### Reaching a set mean nearest-neighbour distance in NiPdGe2 (Pmn2_1) by changing the biaxial strain in the (001) plane

The question is at which biaxial strain in the (001) plane the mean nearest-neighbour distance of NiPdGe2 (Pmn2_1) reaches 2.4030 Å, within 0.0005 Å. We answer it with PBEsol calculations in VASP 6.6.1. The settings we can actually compute are -0.75, 0, +0.75 and +1.5 %, and no others.

Run one, at +1.5 %: 2.4133 Å. The current value is too high, and stretching a crystal usually moves its atoms apart. So the next run uses 0 %. The result is 2.4059 Å. Fit a straight line to the last two results and the target lands at roughly −0.59 %. At −0.75 %, the nearest setting, we get 2.4027 Å. That is inside the tolerance. No further runs are needed.

The following table puts the runs described above side by side, in the sequence they were made.

```
strain (%)	mean nearest-neighbour distance (Å)
1.5	2.4133
0	2.4059
-0.75	2.4027
```